In this exercise, we search 13 crystals that contain sulfur for one with an effective hole mass of 0.643 mₑ, to within 0.010 mₑ. Each candidate is calculated separately with PBE in GPAW 26.7.0. The atomic positions and cell shapes were relaxed with PBEsol first.

The following table shows the band gap for all candidates, known from earlier calculations.

```
candidate          band gap (eV)
Al2GaInS6 (R3)              1.69
Na5InSe2S2 (P2_1)           1.80
ZnCd3HgS5 (Cm)              0.85
CaPbS2 (R-3m)               1.73
Zn6Be2TeSeS6 (Pm)           1.03
ZnHgS2 (Pmn2_1)             0.62
Pb6TeS5 (P3m1)              0.70
Zn4Te3S (P-43m)             1.13
MgMnCd2S4 (Pm)              0.98
MgZn2CdS4 (Pm)              2.05
Tl3AsS3 (R3m)               0.77
Cd3SeS2 (P31m)              0.95
MgHgSnSe2S2 (C2)            1.30
```

Earlier results tell us something useful here: among crystals that contain sulfur, the effective hole mass is mostly larger when the band gap is larger. The choice of candidates follows this trend. For Tl3AsS3, our first candidate, the calculation gives 0.382 mₑ. That is too low, so the next candidate should have a larger band gap: Al2GaInS6, with 1.69 eV. It gives 0.649 mₑ. This lies within the tolerance of the target, so we have found our crystal.